### Which of the crystals that contain zinc has the maximum zone-centre phonon frequency without LO shift we want

I looked for a crystal with a maximum zone-centre phonon frequency without LO shift of 572.89 cm⁻¹, within 20.00 cm⁻¹, among 10 crystals that contain zinc, working through them one at a time with PET-OMat-S in UPET 0.3.1.

From earlier calculations, the mean nearest-neighbour distance of each candidate is already known, as the table below shows.

| candidate | mean nearest-neighbour distance (Å) |
|---|---|
| MgZnAg2H6 (Fm-3m) | 1.9776 |
| Zn2Pb3Se2S3 (Cm) | 2.5134 |
| ZnCu2PbS4 (I-4) | 2.3509 |
| MnZnF4 (I4_1/a) | 2.0052 |
| Zn3CdSe4 (P3m1) | 2.5065 |
| Mg2Zn3CdO6 (R3) | 2.0102 |
| MgZnHgTe3 (Imm2) | 2.7660 |
| Zn6SnSe7 (I4/mmm) | 2.6364 |
| Zn3Ga2Ag3 (Pmm2) | 2.7815 |
| ZnHg5Se5S (Pm) | 2.6136 |

Among crystals that contain zinc, a larger mean nearest-neighbour distance has mostly gone with a lower maximum zone-centre phonon frequency without LO shift in earlier results, which helped decide which candidate to try.

1. For Zn3CdSe4, the first one I calculated, the result was 223.80 cm⁻¹.
2. That is too low, so next I took a crystal with a smaller mean nearest-neighbour distance: ZnCu2PbS4, whose mean nearest-neighbour distance is 2.3509 Å. It gave 283.16 cm⁻¹.
3. To bring the value up, the next candidate needed a smaller mean nearest-neighbour distance, so I took Mg2Zn3CdO6 (2.0102 Å), which gave 562.46 cm⁻¹.

That matches 572.89 cm⁻¹, so this crystal is the one the search was after.